Search among crystals with the spinel structure that contain oxygen for a given lattice parameter a

Sought: which of 13 crystals with the spinel structure that contain oxygen has a lattice parameter a of 9.010 Å, within 0.030 Å. The lattice parameter a is calculated with SevenNet-0 in SevenNet, one candidate at a time.

Listed below is the mean atomic mass of each candidate, known beforehand.

\begin{tabular}{lr}
\hline
candidate & mean atomic mass (u) \\
\hline
CaRh2O4 & 44 \\
MgRh2O4 & 42 \\
Al2CoO4 & 25 \\
ZnGa2O4 & 38 \\
V2CoO4 & 32 \\
ZnCr2O4 & 33 \\
In2CuO4 & 51 \\
Ga2CdO4 & 45 \\
Co2CuO4 & 35 \\
TiNi2O4 & 33 \\
Cr2NiO4 & 32 \\
CoNi2O4 & 34 \\
Ga2CuO4 & 38 \\
\hline
\end{tabular}

Earlier results for crystals with the spinel structure that contain oxygen show that those with a higher mean atomic mass mostly have a larger lattice parameter a. This was used to guide the choice.

1. A first calculation, for CaRh2O4, gives 8.974 Å.
2. The value lies below the target. A higher mean atomic mass is therefore sought, and Ga2CdO4, at 45 u, gives 8.745 Å.
3. The result for Ga2CdO4 moved away from the target, against the rule of thumb. So the mean atomic mass is not all that counts. The search continues. To bring the result up, In2CuO4 is calculated next, with a higher mean atomic mass of 51 u. It gives 9.020 Å.

This crystal matches the target, so the search is stopped. Total: three runs.